The question is which of 11 crystals of space group Cm has a minimum direct gap of 1.07 eV, to within 0.08 eV. We answer it with PBE calculations in ABINIT, one candidate at a time.

Earlier calculations report the formation energy of all candidates, and the table below summarises these values.

| candidate | formation energy (eV/atom) |
|---|---|
| AlGa3As2P2 | -0.427 |
| Al3GaB2P6 | -0.341 |
| AlGa3O6 | -2.091 |
| Al4GaInN6 | -0.945 |
| ScAl3In4N8 | -0.605 |
| ScGaIn2N4 | -0.443 |
| InP2N3 | -0.175 |
| YAl3In4N8 | -0.567 |
| AlGa2As3 | -0.395 |
| GaB5P6 | -0.279 |
| Hf4SN4O | -1.749 |

Among crystals of space group Cm, a higher formation energy mostly goes with a smaller minimum direct gap in earlier results. We use this trend to choose the next candidate.

1. Starting with YAl3In4N8, we find a minimum direct gap of 0.93 eV.
2. Being below the target, this points to a crystal with a lower formation energy, and ScAl3In4N8, at -0.605 eV/atom, yields 1.03 eV.

This crystal is the one sought, and the search ends.